Search for a target shear modulus among crystals of space group R-3m that contain oxygen

Among 13 crystals of space group R-3m that contain oxygen, I want the one whose shear modulus comes to 77.77 GPa within 2.00 GPa. The shear modulus is calculated with SevenNet-l3i5 in SevenNet 0.13.0, candidate by candidate. Table of formation energy for the candidates, taken from earlier calculations:

```
candidate,formation energy (eV/atom)
Mg3Zn4CdO8,-1.7491
Mg2GaIn3O8,-1.9194
LiBiO2,-1.3292
LaTaS2O2,-1.8573
CuScO2,-2.3752
LaTaSe2O2,-1.7146
LiAu3O2,-0.4713
Gd2SeO,-2.2044
Cu3AuO2,-0.3246
Hf2Sn3O10,-2.2133
MgZn4O5,-1.5798
Zr4GeO10,-2.8098
LaTaTe2O2,-1.4882
```

Among crystals of space group R-3m that contain oxygen, a higher formation energy has mostly gone with a lower shear modulus in earlier results, so I let the formation energy guide my choice.

Run 1 is LiBiO2, giving 17.58 GPa. The result is too low. Next is Zr4GeO10, with a formation energy of −2.8098 eV/atom, which is lower. It gives 76.88 GPa. This is the crystal sought. Search finished after two runs.